Adjusting the volume per atom of CdC6 (P6/mmm) by varying the pressure

The task is to find the pressure at which CdC6 (P6/mmm) has a volume per atom of 13.581 Å³, allowing a deviation of 0.200 Å³. To do so, we perform calculations with PET-OMat-S in UPET 0.3.1. In the present case, a calculation can be run at 0, 1.5, 4.5 and 6 GPa only.

The first run, at 0 GPa, gives 18.772 Å³. Our result is too high, and we use what is known to decide the next step. As pressure lowers the volume per atom, the appropriate setting is 1.5 GPa. With it we obtain 16.322 Å³. Assuming a straight line through the two most recent points, we expect the target at about 3.2 GPa. The run at 4.5 GPa, the nearest available setting, gives 13.964 Å³. We moved the right way, but not far enough. The next run is therefore at 6 GPa, further on, and gives 13.457 Å³. With this result the target is met within the tolerance. In total the search required four runs.